**YScGa2O6 (P-3m1): adjusting the biaxial strain in the (10-10) plane to reach a set volume per atom**

For YScGa2O6 (P-3m1), we look for the biaxial strain in the (10-10) plane at which the volume per atom comes to 11.574 Å³, allowing a deviation of 0.030 Å³. Each run uses r2SCAN in VASP. Calculations are available only at the following settings: -3, -1.5, 0, +1.5 and +3 %.

The first run, at 0 %, gives 11.734 Å³. So far the result is too high. We know that stretching a crystal usually gives it more volume. Following that, the next run uses -1.5 % and yields 11.566 Å³. That value lies close enough to the target of 11.574 Å³, and the search stops after two runs. An interpolated estimate for exactly 11.574 Å³ is about -1.43 %.